# Adjusting the mean nearest-neighbour distance of Al2CdS4 (I-4) by varying the pressure

To determine the pressure at which Al2CdS4 (I-4) attains a mean nearest-neighbour distance of 2.314 Å, within 0.002 Å, a series of MACE-MPA-0 calculations was carried out in MACE 0.3.16. Calculations are available only at 0, 2, 4 and 6 GPa, so the search is confined to these settings.

A first run at 6 GPa produces 2.274 Å. Because pressure usually brings the atoms closer together, a result that is too low points to the side of the range where 4 GPa lies, and the run at that setting gave 2.287 Å. The straight line connecting the two latest results crosses the target at about -0.2 GPa, and the nearest available choice, 0 GPa, gives 2.315 Å. This is close enough to the target of 2.314 Å, and the search ended after three runs.